Locating the biaxial strain in the (001) plane at which ScAlN2 (P-4m2) attains a given minimum optical phonon frequency

At which biaxial strain in the (001) plane does the minimum optical phonon frequency of ScAlN2 (P-4m2) come to 264 cm⁻¹, to within 1 cm⁻¹? This question is addressed through PBEsol calculations carried out in VASP. The runs are restricted to -2.4, -1.6, -0.8 and 0 %, and no other settings are available.

The initial run was made at 0 % and produced 269 cm⁻¹.

The first run used the setting at one end of the range, and its value came out too high. That leaves only the settings on one side, so -0.8 % is tried next. It gives 264 cm⁻¹.

The result is within the tolerance, so no further runs are required.